## A crystal with a chosen change in volume per atom among yttrium-doped crystals

The task is to find which of 13 yttrium-doped crystals has a change in volume per atom of -2.6 %, within 0.2 %. The change in volume per atom is calculated for one candidate at a time, with r2SCAN in VASP.

The distance to the site's neighbours of every candidate is known from earlier calculations. It is listed below.

| candidate | crystal structure | defect | mean distance to neighbours (Å) |
|---|---|---|---|
| TiN | rock salt | Y-doped, cell of 32 atoms | 2.25 |
| Bi2SeO2 | I4/mmm | Y-doped, cell of 25 atoms | 2.29 |
| Al2SiO5 | Pnma | Y-doped, cell of 32 atoms | 2.18 |
| MgO | rock salt | Y-doped, cell of 54 atoms | 2.21 |
| Cu2ZnSnS4 | I-42m | Y-doped, cell of 32 atoms | 2.58 |
| Ta | bcc | Y-doped, cell of 32 atoms | 2.97 |
| MgZnO2 | Cm | Y-doped, cell of 36 atoms | 2.14 |
| NaScSe2O6 | Pnma | Y-doped, cell of 40 atoms | 2.24 |
| Mg2C3 | Pnnm | Y-doped, cell of 40 atoms | 2.42 |
| SrCu4As2 | R-3m | Y-doped, cell of 28 atoms | 3.24 |
| CaSi2 | R-3m | Y-doped, cell of 36 atoms | 3.06 |
| BaSrHfTiO6 | F-43m | Y-doped, cell of 40 atoms | 2.74 |
| ZrSi2 | Cmcm | Y-doped, cell of 30 atoms | 2.88 |

Earlier results cover yttrium-doped crystals. In them, a smaller change in volume per atom usually accompanies a larger distance to the site's neighbours. That trend guides which candidate comes next. The search starts with Y-doped Cu2ZnSnS4. The result is 1.3 %. This lies above the target. The search moves to a larger distance to the site's neighbours. The candidate is Y-doped CaSi2 (3.06 Å), and it gives -0.7 %. That is too high. The next candidate has a larger distance to the site's neighbours. It is Y-doped SrCu4As2, with a distance to the site's neighbours of 3.24 Å. It gives -2.5 %. This is the crystal sought. The search is complete.